To find which of 14 crystals of two elements reaches a volume per atom of 17.6 Å³ (within 0.5 Å³), candidates were run one by one with vdW-DF-cx in SIESTA. The mean atomic mass of every candidate is already known and is listed below.

```
candidate     structure  mean atomic mass (u)
VGa              P4/mmm                 60.33
TiCu             P4/nmm                 55.71
HfSi2              Cmcm                 78.22
Ag2O              Pn-3m                 77.25
TiN           rock salt                 30.94
TiSi               Pnma                 37.98
ScN            P6_3/mmc                 29.48
Rh2Bi      antifluorite                138.27
Li3Sb             Fm-3m                 35.65
HfO2           P4_2/nmc                 70.16
SiGe5             I-4m2                 65.21
HfSe2         CdI2 type                112.14
InSe               C2/m                 96.90
ZrSi           P6_3/mmc                 59.65
```

Guided by earlier results for crystals of two elements, where a higher mean atomic mass mostly came with a larger volume per atom, the search picks candidates accordingly.

VGa was calculated first and gives 13.8 Å³.

With the result too low, the search moves to Ag2O, whose mean atomic mass is 77.25 u, a higher value. It yields 17.9 Å³.

At 17.9 Å³, Ag2O satisfies the target in two runs.